Which of 9 films that contain hydrogen has an electron affinity of 2.76 eV within 0.08 eV? To answer this, candidates were calculated one after another using PBE as implemented in SIESTA. The atomic positions and cell parameters used were those obtained from a previous PBEsol relaxation. Each candidate's band gap is already known from earlier calculations, and the values are tabulated as follows.

| candidate | crystal structure | film | band gap (eV) |
|---|---|---|---|
| MgZnHF3(110) | Cmcm | 4.5 Å | 6.310 |
| Si3H(111) | – | 9 Å, H-capped, H at the surface | 1.129 |
| K2PtH4(100) | I4/mmm | 8.5 Å | 2.711 |
| CsKMnH6(110) | F-43m | 12.0 Å | 2.051 |
| La4H3N3(100) | P2/m | 18.0 Å | 1.332 |
| CuH(10-10) | wurtzite | 12.2 Å | 0.522 |
| AlHO2(001) | Pa-3 | 7.1 Å | 4.133 |
| AlH3(11-20) | R-3c | 6.6 Å | 2.267 |
| LaAlH6(11-20) | R-3m | 6.4 Å | 2.491 |

Previous results for films that contain hydrogen show a general tendency for the electron affinity to be smaller when the band gap is larger, and candidates were chosen with this in mind.

Starting with CsKMnH6(110), the calculated electron affinity is 2.86 eV. This is too high, so a crystal with a larger band gap was chosen next: AlH3(11-20), with a band gap of 2.267 eV. It gives 3.95 eV. That AlH3(11-20) lies further from the target than expected shows that the band gap is not all that matters. As the result exceeds the target, we turned to AlHO2(001), whose band gap is larger (4.133 eV). The calculated value is 2.81 eV. This is the crystal sought, identified after three runs.